Finding the strain along [0001] under uniaxial stress that gives ScAlO3 (R3c) a target band gap

We search for the strain along [0001] under uniaxial stress that sets the band gap of ScAlO3 (R3c) to 4.597 eV within 0.009 eV. Each run uses WC in FLEUR. The geometries come from an earlier relaxation with PBEsol. Calculations are available only at -3.6, -2.4, -1.2 and 0 %.

The first run, at 0 %, gives 4.715 eV.

The first run used a setting at one end of the range and gave a value that is too high. Only settings on one side remain. The next run therefore uses -2.4 %, which gives 4.595 eV.

This agrees with the target within the tolerance, and the search ends.

The exact value 4.597 eV corresponds to roughly -2.36 %, by interpolation between the runs.